Which pressure gives Na2AlBC2 (P-6m2) a volume per atom of 12.18 Å³? A result within 0.05 Å³ counts as a hit. Runs are made with PET-MAD-S 1.6 in UPET 0.3.1. Only a fixed set of settings is available. These are 0, 2, 4 and 6 GPa.

We begin with 0 GPa. This gives 12.35 Å³. So far the result is too high. Since pressure lowers the volume per atom, we move to 2 GPa. The result is 12.08 Å³. The search ends without a match. The results for 0 GPa and 2 GPa lie on either side of 12.18 Å³. Both miss the tolerance. We report 2 GPa, with 12.08 Å³, as the closest. Between the two results, a straight line reaches 12.18 Å³ at about 1.3 GPa.